### A crystal with a chosen band gap among crystals of space group P-4m2

We looked for a crystal among 16 crystals of space group P-4m2 whose band gap is 3.06 eV, within 0.10 eV, calculating one candidate at a time using WC in FLEUR MaX-R8.1. Be aware that the structures were not relaxed with the same method. The relaxation was done earlier with r2SCAN.

The candidates are listed below together with their mean atomic mass, which was already available.

| candidate | mean atomic mass (u) |
|---|---|
| TaSiGe2 | 89 |
| MgZnSe2 | 62 |
| Ga2AsN | 57 |
| CdZnS2 | 60 |
| Zr3HfO8 | 48 |
| GaAlP2 | 40 |
| Fe3Co3Pt2 | 92 |
| CaZnO2 | 34 |
| Cu2NF | 40 |
| MgZnO2 | 30 |
| Zn2SeS | 60 |
| GaBN2 | 27 |
| GaInP2 | 62 |
| InBN2 | 38 |
| Ga2SbAs | 84 |
| InAuSe2 | 117 |

Earlier results for crystals of space group P-4m2 show that those with a higher mean atomic mass mostly have a smaller band gap. This guides the choice of the next candidate.

1. The first candidate is CaZnO2, whose band gap comes out at 1.15 eV.
2. The value falls short, which points to a crystal with a lower mean atomic mass. Next is GaBN2 (27 u), giving 3.05 eV.

That matches the target of 3.06 eV, and the search ends with this crystal.